We search for the biaxial strain in the (010) plane at which the minimum direct gap of Al2GaInO6 (Cm) equals 3.190 eV within 0.008 eV, using PBE in CP2K 2026.2. The geometries are those obtained by relaxing each crystal with PBEsol. Runs can only be done at -3, -2, -1 and 0 %. Nothing in between is available.

We start at 0 % and obtain 3.066 eV. Run 1 was at an end of the available range. The value was too low. The search continues on the one remaining side. Setting -1 % gives 3.137 eV. From a linear estimate through the last two points, the target lies near -1.7 %. The closest available setting, -2 %, yields 3.195 eV. That is close enough to the target of 3.190 eV, so the search stops here after three runs.